There are 10 crystals that contain titanium to choose from, and the one wanted has a formation energy of −0.410 eV/atom, to within 0.100 eV/atom. Its formation energy is found by calculations with r2SCAN in VASP, done for one candidate after another. For each candidate, the mean nearest-neighbour distance has been calculated before, and the values are given in the table below.

\begin{tabular}{lrr}
\hline
candidate & structure & mean nearest-neighbour distance (Å) \\
\hline
HfTi2MoO8 & Imm2 & 1.969 \\
KScTi2O6 & Fm-3m & 2.083 \\
TiGe & P-3m1 & 2.504 \\
Na2Ti3Cl8 & R3m & 2.516 \\
ZrTi3Re8 & P3m1 & 2.688 \\
TiNbN2 & P-6m2 & 2.179 \\
Ti2NbWO8 & Immm & 1.975 \\
Ti3Mo4 & C2/m & 2.669 \\
TiNb2CoCu6 & P4mm & 2.496 \\
HfTi3Se8 & C2/m & 2.523 \\
\hline
\end{tabular}

Previous results for crystals that contain titanium indicate that the formation energy is mostly higher where the mean nearest-neighbour distance is larger. This relation guided the search. Ti2NbWO8 is calculated first, with a result of −2.866 eV/atom. This is too low, so the next candidate has a larger mean nearest-neighbour distance: TiGe, with 2.504 Å. It gives 0.108 eV/atom. The last two results give a straight line. The target lies at a mean nearest-neighbour distance of about 2.412 Å. Of the candidates left, TiNb2CoCu6 is closest (2.496 Å). It gives 0.050 eV/atom. The result lies above the target, so TiNbN2 is tried next, as its mean nearest-neighbour distance is smaller (2.179 Å). It gives −1.497 eV/atom. At this point the search has to end. The results so far, read together with the rule we followed, point to a mean nearest-neighbour distance somewhere between 2.179 Å and 2.496 Å, but there is no candidate left to try in that interval. Of the four runs, the one for TiNb2CoCu6 came nearest, giving 0.050 eV/atom.